MgO (rock salt), mean nearest-neighbour distance. Want 2.1275 Å, within 0.0010 Å. Will scan biaxial strain in the (110) plane. Rigid-ion Morse calculations in LAMMPS. Settings are limited to 0, +1.2, +2.4 and +3.6 %. Other values cannot be run.

Initial setting 0 %. Got 2.1201 Å. Value too low at this point. Stretching a crystal usually moves its atoms apart, so we try +1.2 % next. The run gives 2.1250 Å. Good direction. Not enough. Tried +2.4 %: 2.1309 Å. There is no setting that works. +1.2 % gives a result on one side of 2.1275 Å, +2.4 % on the other. Both are outside the tolerance. We keep +1.2 %, with 2.1250 Å, as the closest. Between the two, a straight line reaches the target at about +1.7 %.